The strain normal to the plane of Sc2Ta2GaAs (F222) is to be brought to 1.19 %, within 0.10 %, by choosing the biaxial strain in the (010) plane. The calculations use the unnamed code with PBE. Calculations can be done at -1.6, -0.8, +0.8 and +1.6 % and at no other setting.

The search begins at +0.8 %, with a result of -0.56 %. It is known that a crystal that is stretched in a plane usually gets thinner across it. With the current value too low, the search continues at -0.8 %, which yields 0.58 %. The last two runs, joined by a straight line, point to about -1.66 %. At -1.6 %, the nearest setting available, the result is 1.16 %. With this value the target of 1.19 % is met, and no further run is needed.